## Finding the share of Te replaced by S at which CdHg2SnTe4 (P4/mmm) reaches a target volume per atom

At which share of Te replaced by S does the volume per atom of CdHg2SnTe4 (P4/mmm) reach 23.0 Å³, within 0.4 Å³? We answer this with PBEsol calculations in VASP 6.6.1. The available runs cover 0, 12.5, 50, 75 and 100 %, and no other settings.

Our first run is at 12.5 %. The result is 27.2 Å³. Too high so far. Since one run says nothing about the direction, we add a run at 50 %. It gives 24.8 Å³. A linear estimate based on the last two runs points to about 78 %. We take the nearest available setting, 75 %, which gives 22.8 Å³. We are within the tolerance now, so the search stops here after three runs.